I want to find, among 10 crystals that contain potassium, one with a formation energy of −3.293 eV/atom, within 0.080 eV/atom. I compute the candidates one after another with PBE+D4 in CP2K.

The table below lists the volume per atom of each candidate, taken from earlier calculations.

| candidate | structure | volume per atom (Å³) |
|---|---|---|
| RbKMg2F6 | Fm-3m | 13.84 |
| K3AgCl4 | Pm-3m | 28.62 |
| Rb3K3Ag2O2 | P4mm | 33.27 |
| KBiS2 | R-3m | 26.90 |
| K5Ba2Sb3 | I4/mmm | 44.74 |
| K3SbTe4 | I-43m | 37.48 |
| K2NaBiF6 | P4/mmm | 19.56 |
| K3SbS4 | I-43m | 28.51 |
| KBrO3 | R3m | 17.45 |
| Rb3K3Ag2O2 | P-4m2 | 33.29 |

Among crystals that contain potassium, a larger volume per atom has mostly gone with a higher formation energy in earlier results. I let this guide my choice.

The first candidate is K3SbTe4, which gives −0.587 eV/atom. Too high. The next candidate has a smaller volume per atom: RbKMg2F6 (13.84 Å³). The result is −3.263 eV/atom. That matches the target of −3.293 eV/atom within the tolerance, and I stop after two runs.